For SiGe (zinc blende), the thickness of a hydrogen-capped film with (110) faces is to be found at which the band gap equals 1.55 eV within 0.05 eV. Runs are made with HSE06@PBE in GPAW. Structural relaxation was carried out in advance with PBEsol. The available settings are restricted to 3.9, 7.9, 11.8 and 15.7 Å.

A first calculation is made at 3.9 Å, with the result 2.86 eV. The first run was made at an extreme of the available settings, and the value obtained was too high. Only the settings on one side therefore remain, and 11.8 Å is taken next. It gives 1.56 eV. With this result inside the tolerance, the search is complete after two runs.